### Search over biaxial strain in the (0001) plane for a target strain normal to the plane of Sc2Al3In2N7 (R3m)

Runs with SevenNet-0 in SevenNet 0.13.0 were carried out on Sc2Al3In2N7 (R3m) to find the biaxial strain in the (0001) plane that gives a strain normal to the plane of 1.433 %, within 0.100 %. The runs are limited to -3, -1.5, +1.5 and +3 %, and no other settings can be calculated.

A first run was made at -1.5 %, giving 0.687 %. The result so far is too low. Given that a crystal that is stretched in a plane usually gets thinner across it, the appropriate next setting is -3 %, and the value obtained with it is 1.374 %. As the target is reached within the tolerance, the search is stopped. Two runs were made in all.